At which biaxial strain in the (110) plane does the in-plane stress of SrCl2 (fluorite) reach -0.60 GPa, within 0.06 GPa? Calculations with PET-MAD-S 1.6 in UPET answer this. Runs could be performed at -1, -0.5, +0.5 and +1 % and at no other settings.

The first run, at +0.5 %, gives 0.28 GPa.

The value so far was too high. Since more stretching needs more tensile stress, the next run moved to -0.5 %, which gave -0.29 GPa.

A straight line through the last two runs reaches the target at about -1.04 %. The nearest available setting is -1 %, which gives -0.60 GPa.

That result is within the tolerance, and no further runs were needed.